**Finding the biaxial strain in the (001) plane that gives Al4Co2RhRu (I4/mmm) the mean nearest-neighbour distance we want**

At what biaxial strain in the (001) plane does the mean nearest-neighbour distance of Al4Co2RhRu (I4/mmm) reach 2.4904 Å, to within 0.0020 Å? In this example we answer that question with r2SCAN calculations in the unnamed plane-wave code. You cannot pick any setting you like, though. A run can be carried out at -1.5, -0.75, 0, +0.75 and +1.5 % only.

The first run, at 0 %, gives 2.5040 Å.

So far the value is too high. Since stretching a crystal usually moves its atoms apart, the next setting to try is -1.5 %, which gives 2.4863 Å.

Since the target falls between the values at -1.5 % and 0 %, the next run is at -0.75 %, in between. This gives 2.4949 Å.

Between the neighbouring settings -1.5 % and -0.75 %, the result passes the target of 2.4904 Å, yet neither lands within the tolerance. The search therefore ends without a match. The nearest result is 2.4863 Å, for -1.5 %, and interpolating in a straight line puts the target at about -1.14 %.